Searching crystals of two elements for a wanted density

The task is to find a crystal with a density of 2.23 g/cm³ among 11 crystals of two elements. A result within 0.40 g/cm³ counts. We run PBE in VASP 6.6.1, one candidate at a time. The table below lists the mean atomic mass of each candidate. These values are already known.

<table>
<tr><th>candidate</th><th>structure</th><th>mean atomic mass (u)</th></tr>
<tr><td>Ta2N</td><td>P-3m1</td><td>125.3</td></tr>
<tr><td>CuI</td><td>NiAs type</td><td>95.2</td></tr>
<tr><td>Ti4C3</td><td>Pm-3m</td><td>32.5</td></tr>
<tr><td>BiCl6</td><td>R-3</td><td>60.2</td></tr>
<tr><td>Cu2Au3</td><td>Pm-3m</td><td>143.6</td></tr>
<tr><td>Mg2Al3</td><td>P-3m1</td><td>25.9</td></tr>
<tr><td>BiO</td><td>zinc blende</td><td>112.5</td></tr>
<tr><td>NaF</td><td>R3m</td><td>21.0</td></tr>
<tr><td>LiIn</td><td>Fd-3m</td><td>60.9</td></tr>
<tr><td>TlRh2</td><td>fluorite</td><td>136.7</td></tr>
<tr><td>LuY2</td><td>cubic Laves</td><td>117.6</td></tr>
</table>

Among crystals of two elements, a higher mean atomic mass mostly goes with a higher density. This guides our choice.

Candidate one is BiCl6, with a result of 2.89 g/cm³.

Too high, so the next pick has a lower mean atomic mass. That is Ti4C3, at 32.5 u, and it comes out at 4.72 g/cm³.

The value for Ti4C3 went the wrong way. A rule of thumb is only a tendency. Clearly the mean atomic mass is not the whole story. We keep searching. Since the value exceeds the target, the next candidate should have a lower mean atomic mass. This is NaF, at 21.0 u, which yields 2.43 g/cm³.

We have found the crystal we were looking for. The search is over.